**Finding the biaxial strain in the (0001) plane that gives Bi5SbTe7Se2 (P3m1) a target volume per atom**

For Bi5SbTe7Se2 (P3m1), the biaxial strain in the (0001) plane is varied until the volume per atom reaches 33.01 Å³ within 0.02 Å³. All runs use r2SCAN+D3(BJ) in VASP 6.6.1. Only the settings -0.5, 0, +0.5 and +1 % are supported for runs.

At +1 %, the first run yields 33.43 Å³. The result is too high, and because stretching a crystal usually gives it more volume, the search moves to 0 %. This run gives 33.15 Å³. The linear estimate from the last two runs is about −0.50 %. The run at −0.5 %, the closest available setting, gives 33.00 Å³. The target of 33.01 Å³ is met within the tolerance after three runs.